## Finding the biaxial strain in the (001) plane that gives TiCoSb (half-Heusler) a chosen density

At what biaxial strain in the (001) plane does the density of TiCoSb (half-Heusler) come to 7.633 g/cm³, within 0.010 g/cm³? Calculations with PBEsol in VASP answer this. The available settings are limited to 0, +0.8, +1.6 and +2.4 %.

The first calculation is done at 0 %. It comes out at 7.711 g/cm³. Our current value is too high, and stretching a crystal usually lowers its density. The search therefore moves to +1.6 %, which gives 7.544 g/cm³.

A linear estimate from the last two runs points to about +0.75 %. The nearest setting we can use is +0.8 %, and it gives 7.628 g/cm³. The result falls within the tolerance, so the search is finished after three runs.